We require the biaxial strain in the (0001) plane that brings the density of GaPO4 (P3_121) to 3.467 g/cm³ (tolerance 0.009 g/cm³). Runs were made with UPET at the PET-OMat-S+D3(BJ) level. Only the settings 0, +1.2, +2.4 and +3.6 % are available for calculation.

The initial run was made at 0 % and gave 3.527 g/cm³.

With the current result too high, the search moves to +2.4 %, because stretching a crystal usually lowers its density. The new value is 3.406 g/cm³.

The last two runs, joined by a straight line, point to about +1.2 %. The run at +1.2 %, the nearest available, gives 3.465 g/cm³.

That lies within tolerance, and no further runs are needed.

The following table summarises every run, in the sequence in which each was made.

| strain (%) | density (g/cm³) |
|---|---|
| 0 | 3.527 |
| 2.4 | 3.406 |
| 1.2 | 3.465 |